In this example we ask at which pressure the minimum direct gap of CaF2 (fluorite) reaches 8.3 eV, within 0.1 eV. We answer the question with calculations using PBEsol in VASP 6.6.1. Only the settings 0, 4, 8 and 16 GPa are available for the calculations.

A first calculation is made at 4 GPa. The result is 7.7 eV.

The value is below the target, but one run alone does not show which way to move. A second run at 8 GPa yields 7.9 eV.

If we draw a straight line through the last two runs, it meets the target at roughly 16.0 GPa. We therefore take the nearest available setting, 16 GPa, and obtain 8.3 eV.

Since this value is close enough to the target of 8.3 eV, the search is complete. It took three runs.

Each run mentioned in this section appears in the table below, in chronological order.

| pressure (GPa) | minimum direct gap (eV) |
|---|---|
| 4 | 7.7 |
| 8 | 7.9 |
| 16 | 8.3 |